Here we have 9 crystals that contain bismuth, and we want the one whose Young's modulus is 65 GPa, within 2 GPa. We'll compute Young's modulus candidate by candidate with PBE+D3(BJ) in CP2K 2026.2. Here is the volume per atom of each candidate, from earlier calculations:

| candidate | structure | volume per atom (Å³) |
|---|---|---|
| BiSb | NiAs type | 32.2 |
| BiSbTe3 | R3m | 33.0 |
| BiSb3Te4Se2 | Cm | 30.9 |
| BiSbSe3 | R3m | 27.4 |
| Bi2TeO2 | I4/mmm | 20.4 |
| KBiO2 | R-3m | 17.7 |
| BiSbSe3 | C2/m | 27.4 |
| BiSb | R3m | 32.9 |
| Bi2SeO2 | I4/mmm | 18.9 |

Earlier results for crystals that contain bismuth show that those with a larger volume per atom mostly have a lower Young's modulus. We can use that to guide the choice.

1. Starting with Bi2SeO2, the result is 92 GPa.
2. Since the result is above the target, we pick BiSbSe3 (R3m) with its larger volume per atom of 27.4 Å³. That gives 66 GPa.

That matches the target of 65 GPa within the tolerance, so this crystal is the one we wanted.